# Searching crystals that contain tungsten for a target mean nearest-neighbour distance

The task is to find, among 8 crystals that contain tungsten, one with a mean nearest-neighbour distance of 2.7616 Å (within 0.0300 Å). Candidates are calculated one by one using PBEsol in VASP 6.6.1.

The mean atomic mass of each candidate is known in advance and listed here.

| candidate | mean atomic mass (u) |
|---|---|
| TiAl5WMo (P4/mmm) | 57.8 |
| HfNbWN3 (Imm2) | 82.9 |
| ZrW9 (P-6m2) | 174.6 |
| W3MoSi7Ge (Cm) | 76.4 |
| Ca3WO6 (P2_1/c) | 40.0 |
| Zr2AlWN4 (Cm) | 56.2 |
| W2MoSnO8 (Immm) | 59.2 |
| WMoO5 (Pmmm) | 51.4 |

The choice is guided by earlier results for crystals that contain tungsten. There, crystals with a higher mean atomic mass mostly had a larger mean nearest-neighbour distance.

The search opens with HfNbWN3, whose mean nearest-neighbour distance is 2.1565 Å. That is too low, so next is a crystal with a higher mean atomic mass. This is ZrW9, at 174.6 u, and it gives 2.7643 Å. That matches 2.7616 Å within the tolerance, so this is our crystal.